## Finding the pressure that gives LiF (rock salt) the wanted elastic constant C11

We want to find the pressure that brings the elastic constant C11 of LiF (rock salt) to 158.0 GPa, within 5.0 GPa. The elastic constant C11 is calculated with PET-OMAD-S, using UPET. Runs are possible at 0, 5, 10, 15 and 20 GPa and at no other setting.

Starting at 0 GPa, the calculation gives 143.3 GPa. The starting setting sat at the edge of what is available, and the value it produced is too low. That leaves only settings on one side. Running 5 GPa next gives 166.3 GPa. The search ends without a setting inside the tolerance. Settings 0 GPa and 5 GPa are neighbours, and their results bracket 158.0 GPa without either falling within range. Of the two, 5 GPa comes closest with 166.3 GPa. Interpolating linearly between them puts the target at about 3.2 GPa.